# Selecting one of the point defects in crystals that contain germanium by its maximum gap near the Fermi level

The problem is to find which of 12 point defects in crystals that contain germanium has a maximum gap near the Fermi level of 3.99 eV, within 0.10 eV. The maximum gap near the Fermi level is calculated with r2SCAN in the unnamed plane-wave code, for one candidate at a time. The distance to the site's neighbours of each candidate is known from earlier calculations and is listed in the following table.

<table>
<tr><th>candidate</th><th>crystal structure</th><th>defect</th><th>mean distance to neighbours (Å)</th></tr>
<tr><td>Ge2SnO6</td><td>C2</td><td>Bi-doped, cell of 36 atoms</td><td>2.11</td></tr>
<tr><td>Si2GeO6</td><td>C2</td><td>Ag-doped, cell of 36 atoms</td><td>1.99</td></tr>
<tr><td>GeSn2Se5S</td><td>–</td><td>Bi-doped, sheet, cell of 27 atoms</td><td>2.80</td></tr>
<tr><td>Si4Ge5Sn</td><td>I-4m2</td><td>B-doped, cell of 30 atoms</td><td>2.14</td></tr>
<tr><td>Si2Ge3Sn</td><td>Cm</td><td>P-doped, cell of 36 atoms</td><td>2.38</td></tr>
<tr><td>In2Ge2O7</td><td>C2/m</td><td>16.7% Si</td><td>1.64</td></tr>
<tr><td>MgGeP2</td><td>Pna2_1</td><td>Al-doped, cell of 32 atoms</td><td>2.36</td></tr>
<tr><td>Si3GeO8</td><td>C2</td><td>Ga-doped, cell of 48 atoms</td><td>1.81</td></tr>
<tr><td>Si5GeN8</td><td>I-4</td><td>Ga-doped, cell of 56 atoms</td><td>1.92</td></tr>
<tr><td>SiGe2Sn3N8</td><td>Pm</td><td>Bi-doped, cell of 42 atoms</td><td>2.18</td></tr>
<tr><td>Si5Ge7</td><td>C2</td><td>10% Ga</td><td>2.41</td></tr>
<tr><td>Si3Ge2SnN8</td><td>Pm</td><td>Hf-doped, cell of 28 atoms</td><td>2.01</td></tr>
</table>

Among point defects in crystals that contain germanium, a larger distance to the site's neighbours has mostly gone together with a smaller maximum gap near the Fermi level in earlier results. We use this tendency to choose among the candidates. The search starts at Ag-doped Si2GeO6, whose calculated maximum gap near the Fermi level is 3.68 eV. Since the value is too low, the next candidate should have a smaller distance to the site's neighbours. We choose Ga-doped Si3GeO8 (1.81 Å), which gives 5.24 eV. From a linear estimate based on the last two results, the target should lie at a distance to the site's neighbours of about 1.95 Å. The nearest candidate left is Ga-doped Si5GeN8 (1.92 Å), which gives 4.00 eV. The value is within the tolerance of the target, and this crystal is the one sought.